Selecting a crystal from crystals of space group P6/mmm by its density

Which of 10 crystals of space group P6/mmm has a density of 12.849 g/cm³, to within 0.300 g/cm³? To answer this, the density is calculated candidate by candidate with PBEsol, using Quantum ESPRESSO. The candidates are listed below together with their mean atomic mass, which is known beforehand.

| candidate | mean atomic mass (u) |
|---|---|
| YGa2 | 76.12 |
| VCo6Si6 | 44.08 |
| BaHfIr6Si4 | 131.79 |
| Li2Pt | 69.65 |
| NbAu2 | 162.28 |
| HfPt6Si6 | 116.73 |
| La2Zn3Ni4Ge3 | 77.22 |
| BaNbIr6Si4 | 124.66 |
| MgTi3B8 | 21.20 |
| NbGa2 | 77.45 |

In earlier results for crystals of space group P6/mmm, those with a higher mean atomic mass have mostly shown a higher density too, and the selection of candidates relies on this.

The calculation for NbAu2, the first candidate, yields 16.035 g/cm³. This is too high, so the next candidate should have a lower mean atomic mass. We choose BaNbIr6Si4, whose mean atomic mass is 124.66 u, and obtain 12.837 g/cm³. This crystal thus meets the target within the tolerance, which concludes the search after two runs.